At what biaxial strain in the (10-10) plane does the density of ScAl2InN4 (P3m1) come to 4.338 g/cm³, within 0.008 g/cm³? The runs below, done with rVV10 in the unnamed plane-wave code, answer this. Keep in mind that we can run it at -1, 0, +1 and +2 %, and at no other setting.

The first run was at 0 %, with a result of 4.291 g/cm³. Up to now the value is too low. It is known that stretching a crystal usually lowers its density. Following that, the search moves on to −1 %, where the result is 4.343 g/cm³. This result is close enough to 4.338 g/cm³, so no further runs are needed. The search took two runs in total. An interpolation between the runs suggests that exactly 4.338 g/cm³ would be reached near −0.90 %.